The volume per atom of In3CuAg2Au9 (P3m1) should come to 19.8 Å³, within 0.1 Å³. Runs with MACE-MPA-0 in MACE 0.3.16 search for the pressure that gives it. Runs are possible only at 0, 2, 4, 6 and 8 GPa.

The first run, at 0 GPa, gives 21.0 Å³.

The value so far is too high. Since pressure lowers the volume per atom, the next run uses 4 GPa, which gives 20.1 Å³.

A straight line through the two latest runs hits the target at about 5.3 GPa. At 6 GPa, the nearest available setting, the result is 19.8 Å³.

The result is within tolerance, which ends the search after three runs.

The table lists every run from this page in the order it was made.

| pressure (GPa) | volume per atom (Å³) |
|---|---|
| 0 | 21.0 |
| 4 | 20.1 |
| 6 | 19.8 |